Locating the biaxial strain in the (001) plane at which Sn4TeSe2S (Pmm2) attains a given density

The aim was to find the biaxial strain in the (001) plane for which Sn4TeSe2S (Pmm2) has a density of 6.24 g/cm³, to a tolerance of 0.02 g/cm³. Calculations were carried out with PBEsol in VASP 6.6.1. Runs are available at -2, -1, 0, +1 and +2 % and at no other settings.

We began at 0 %, which yielded 6.09 g/cm³. The next setting, −1 %, was selected on physical grounds: the value so far was too low, and stretching a crystal usually lowers its density. This run gave 6.17 g/cm³.

A straight line through the last two points reaches the target at about −1.9 %. The nearest available setting is −2 %, which gave 6.25 g/cm³. The result is within the tolerance, and no further runs were needed. In total the search took three runs.